At which biaxial strain in the (0001) plane does AlGaInP3 (P3m1) reach a band gap of 1.38 eV, within 0.02 eV? This is answered with r2SCAN calculations in the unnamed code. Only the settings 0, +1, +2 and +3 % are available for calculation.

At 0 %, the first run yields 1.51 eV. At the starting setting, which lies at one end of the range, the value came out too high. All remaining candidates lie on one side of this setting. Of these, +1 % was run next. Its result is 1.42 eV.

The direction was right, but the step was short. At +2 %, further on, the result is 1.32 eV. The settings +1 % and +2 % are neighbours among those available. The target of 1.38 eV lies between their results. Neither result is within the tolerance. The closer one comes from +1 %, with 1.42 eV. A straight line between the two results reaches the target at about +1.4 %.